Out of 10 films with (100) faces, we wanted the one whose surface energy is 0.74 J/m², give or take 0.10 J/m². Each candidate was calculated in turn with PBEsol, using VASP. Previous calculations provide the mean nearest-neighbour distance of all candidates, as follows:

```
candidate	crystal structure	film	mean nearest-neighbour distance (Å)
Ag2PdSn(100)	Pmmn	7.0 Å	2.774
TaMoN(100)	P4/nmm	4.6 Å	2.042
Ti2Mo2CN3(100)	Imm2	4.3 Å	2.044
NbSiAs(100)	P4/nmm	3.5 Å	2.505
AlB2N3(100)	I-4m2	8.1 Å	1.588
FeNi4(100)	C2/m	7.1 Å	2.398
Au3Bi(100)	Pmmn	9.1 Å	2.808
La2CdRh2(100)	P4/mbm	11.4 Å	2.740
LiLaBi2(100)	P4/nmm	4.5 Å	2.925
ZrHfC2(100)	P4/nmm	8.2 Å	2.241
```

The choice is guided by earlier results for films with (100) faces: in those, a larger mean nearest-neighbour distance mostly came with a lower surface energy.

1. Starting with Ag2PdSn(100), the calculated surface energy is 0.95 J/m².
2. The result is above the target. I therefore moved to a crystal with a larger mean nearest-neighbour distance, namely Au3Bi(100) (2.808 Å), which gives 0.87 J/m².
3. Too high, so the next choice is a crystal whose mean nearest-neighbour distance is larger. That is LiLaBi2(100), at 2.925 Å, and it comes out at 0.73 J/m².

That is close enough to 0.74 J/m², so the search stops with this crystal.